Searching crystals of space group P3m1 for a target longitudinal speed of sound

Target: a longitudinal speed of sound of 5.02 km/s, within 0.20 km/s, from a pool of 12 crystals of space group P3m1. Each run covers one candidate, using SevenNet-l3i5 in SevenNet 0.13.0.

For each candidate, the mean nearest-neighbour distance from earlier calculations is as follows.

| candidate | mean nearest-neighbour distance (Å) |
|---|---|
| Al6CoCu2Ag | 2.453 |
| ZnHgAsBr | 2.595 |
| Al3SbAs2 | 2.534 |
| HfVCN | 2.160 |
| TiTa2Nb5C4 | 2.190 |
| Zn4TeSeS2 | 2.422 |
| MgZn3Se4 | 2.498 |
| Cd4Te2SeS | 2.709 |
| HfTi4NbN6 | 2.152 |
| TiMoC | 2.103 |
| CoCuPt | 2.538 |
| Hg4SeS3 | 2.618 |

The choice is guided by earlier results for crystals of space group P3m1: where the mean nearest-neighbour distance is larger, the longitudinal speed of sound is mostly lower.

For Al6CoCu2Ag, the first candidate, the result is 5.55 km/s.

With the result too high, we turn to Al3SbAs2, which has a larger mean nearest-neighbour distance (2.534 Å). Result: 4.99 km/s.

This crystal is the one sought, so the search ends after two runs.